This search looked among 11 crystals that contain yttrium for one with an electronic permittivity of 5.2, within 0.2. Candidates were calculated one after another using PBEsol in the unnamed code.

The minimum direct gap of each candidate was known from earlier calculations and is listed below.

```
candidate     structure  minimum direct gap (eV)
Y2ScGaN4            R3m                     1.30
YAlCO            P6_3mc                     2.12
YAl2InO6             Cm                     2.73
Y3Al2GaIn2N8         Cm                     1.45
YScV2O8             I-4                     2.54
YCuO2          P6_3/mmc                     2.74
LiYO2          P6_3/mmc                     3.36
YSc2F9             Cmmm                     6.45
LuYSc2O6           Imm2                     3.39
Y2ScInN4           C2/m                     1.38
YV2AlO8             I-4                     2.11
```

Among crystals that contain yttrium, a larger minimum direct gap mostly went with a lower electronic permittivity in earlier results, and the search made use of this.

The first calculation, for Y3Al2GaIn2N8, gave an electronic permittivity of 9.0. The value exceeded the target, so the search moved to a larger minimum direct gap, taking LiYO2 (3.36 eV). It gave 3.5. A linear estimate from the last two results placed the target near a minimum direct gap of 2.77 eV. The closest remaining candidate was YCuO2, at 2.74 eV, which gave 5.1. The search ended here, since this crystal was the one being looked for.